Si4PbC7 (P-6): control of the lattice parameter a by variation of the pressure

For Si4PbC7 (P-6), the pressure is sought at which a lattice parameter a of 5.322 Å is obtained, with a tolerance of 0.001 Å. All runs were carried out with PET-OMat-S+D3(BJ) in UPET. The set of settings for which runs are possible is limited to 0, 1, 2 and 3 GPa.

The initial run is performed at 0 GPa and gives 5.328 Å.

It is known that pressure usually shortens the lattice parameters. With the value so far too high, 1 GPa was therefore calculated next, giving 5.322 Å. The target value, 5.322 Å, is thus reached within the tolerance, and the search was stopped.